The electronic permittivity of Si3N4 (I-43d) as a function of share of Si replaced by Ge

Calculations with PBEsol in VASP were used to determine the share of Si replaced by Ge for which Si3N4 (I-43d) reaches an electronic permittivity of 5.6, within 0.1. Calculations are available only at 0, 16.7, 50, 83.3 and 100 %, so the answer is limited to these settings.

The first run, at 100 %, gives 5.8. With the first run at an extreme setting giving too high a value, there was only one way to go, and 83.3 % was run next, giving 5.5.

That is close enough to the target, 5.6, and the search stops here after two runs. An interpolation between the runs puts the point of exactly 5.6 near 88.9 %.